## Choice of biaxial strain in the (001) plane for a set maximum zone-centre phonon frequency without LO shift of C (diamond)

Which biaxial strain in the (001) plane gives C (diamond) a maximum zone-centre phonon frequency without LO shift of 1319 cm⁻¹? The tolerance is 4 cm⁻¹. Runs with GFN1-xTB in tblite 0.8.0 settle this. Each run must use one of the settings -1.5, 0, +1.5 and +3 %.

Run one is at +3 %. It gives 1271 cm⁻¹.

The first setting tried was the outermost one available. The value it produced was too low. Only one direction is left open. The next run uses 0 % and returns 1320 cm⁻¹. This value counts as a match for the target of 1319 cm⁻¹. The search ends here.